At which biaxial strain in the (0001) plane does the mean nearest-neighbour distance of GaIn3Se2S2 (R3m) reach 2.5823 Å, within 0.0010 Å? PBE+D3(BJ) calculations in VASP answer this. Calculations are available only at the following settings: 0, +1, +2 and +3 %.

The run at 0 % comes first and gives 2.5560 Å.

It is known that stretching a crystal usually moves its atoms apart. As the value is too low, the search moves to +1 % and obtains 2.5649 Å.

A straight line through the last two runs reaches the target at about +3.0 %. The nearest available setting, +3 %, gives 2.5827 Å.

The target of 2.5823 Å is thus met within the tolerance, and the search stops here.